A target formation energy among crystals of space group P-31m

We have 11 crystals of space group P-31m and want one whose formation energy is -0.916 eV/atom, plus or minus 0.030 eV/atom. One candidate at a time, we calculate it with LDA in Quantum ESPRESSO.

We can start from what earlier calculations tell us, namely the volume per atom of each candidate:

| candidate | volume per atom (Å³) |
|---|---|
| Ti2N | 11.62 |
| Zr10SiSb6As | 20.05 |
| V6PN2 | 11.34 |
| CdAs2O6 | 10.92 |
| Ta2N | 12.76 |
| CdP2O6 | 9.48 |
| Mo2N | 11.80 |
| K2SnBi2S6 | 26.28 |
| SrPd2O6 | 13.23 |
| SrPt2O6 | 13.42 |
| Nb2N | 12.97 |

Among crystals of space group P-31m, a larger volume per atom has mostly gone with a higher formation energy in earlier results, so we can use the volume per atom as a guide.

First we calculate Ti2N. The result is -1.602 eV/atom. We're under the target, so the next candidate should have a larger volume per atom. Zr10SiSb6As has 20.05 Å³, and it comes out at -0.931 eV/atom. That meets the target of -0.916 eV/atom within the tolerance, so this crystal is the answer. The search took two runs.